A target effective hole mass among crystals that contain sodium

The candidates are 11 crystals that contain sodium. The goal is an effective hole mass of 1.0 mₑ, within 0.1 mₑ. Each candidate is calculated separately with PBE in VASP.

For each candidate, the minimum direct gap is already known from earlier calculations. The table shows these values.

```
candidate   structure  minimum direct gap (eV)
Na3ScBr4F2     I4/mmm                     3.57
NaYTeSe           R3m                     2.22
NaH         rock salt                     4.62
NaSb           P2_1/c                     0.58
NaAuSe           Cmme                     2.13
Na2ZnS2        P2_1/c                     2.30
Na3ScI4F2      I4/mmm                     2.65
NaLiV2O4        P-3m1                     1.20
NaLiNb2Se6         R3                     0.72
NaLaHf2O6        Amm2                     3.99
Na2Ta2S3O3         R3                     1.34
```

Earlier results for crystals that contain sodium show that those with a larger minimum direct gap mostly have a larger effective hole mass. This guides the choice of candidates.

1. The first calculation is for NaLiNb2Se6. The effective hole mass is 0.7 mₑ.
2. The value falls short of the target. A crystal with a larger minimum direct gap is chosen next: NaLiV2O4, at 1.20 eV. It gives 0.9 mₑ.

This is the crystal the search was looking for. It was found after two runs.